Among 10 crystals that contain tin, we look for a minimum direct gap of 2.5 eV, with a tolerance of 0.1 eV. The minimum direct gap is calculated with HSE06@PBE in GPAW, one crystal after another. All calculations start from structures relaxed with rev-vdW-DF2. We already know the mean atomic mass of all candidates. It is listed here.

<table>
<tr><th>candidate</th><th>mean atomic mass (u)</th></tr>
<tr><td>ZnSn3O4 (P4mm)</td><td>60.7</td></tr>
<tr><td>Sn2H2Se (C2/m)</td><td>63.7</td></tr>
<tr><td>PtSnSe2S2 (P3m1)</td><td>89.3</td></tr>
<tr><td>Sn4AsClF4 (Cm)</td><td>66.1</td></tr>
<tr><td>ZrSnS4 (P-3m1)</td><td>56.4</td></tr>
<tr><td>PtSn2Se2S4 (P-3m1)</td><td>79.9</td></tr>
<tr><td>Ge3SnS4 (Pm)</td><td>58.1</td></tr>
<tr><td>PbSnS2 (P4mm)</td><td>97.5</td></tr>
<tr><td>SnPb3S4 (P4mm)</td><td>108.6</td></tr>
<tr><td>GeSnSe2 (Pma2)</td><td>87.3</td></tr>
</table>

The choice is guided by a trend seen in earlier results for crystals that contain tin: a higher mean atomic mass mostly means a smaller minimum direct gap. The search begins with Ge3SnS4. Its calculated minimum direct gap is 1.8 eV. That falls short. A crystal with a lower mean atomic mass is next, namely ZrSnS4 at 56.4 u, giving 2.5 eV. This is the crystal we were after, which ends the search after two runs.